A crystal with a density of 9.06 g/cm³, to within 0.20 g/cm³, is to be found among 10 crystals with the Heusler structure. Each candidate is calculated in turn with r2SCAN in VASP 6.6.1.

The candidates are listed below together with their known mean atomic mass.

```
candidate  mean atomic mass (u)
TiAlCu2                   50.49
Zr2TiGe                   75.74
NaLi2As                   27.95
TaRu2Sn                  125.45
ZnCu2Pd                   74.72
HfAlCu2                   83.14
LiMg2Hg                   64.03
ZrAlCu2                   61.32
InNi2Ge                   76.21
LiGa2Rh                   62.32
```

A trend known from earlier results for crystals with the Heusler structure was used: a higher mean atomic mass mostly goes with a higher density. For the first candidate, NaLi2As, a value of 2.86 g/cm³ is found. A crystal with a higher mean atomic mass is required, as the last value is too low. HfAlCu2, whose mean atomic mass is 83.14 u, yields 9.48 g/cm³. A straight line through the last two results puts the target at a mean atomic mass of about 79.64 u. Of the remaining candidates, InNi2Ge comes closest (76.21 u), and it gives 9.11 g/cm³. The target 9.06 g/cm³ is thereby met, so this crystal was taken as the one looked for.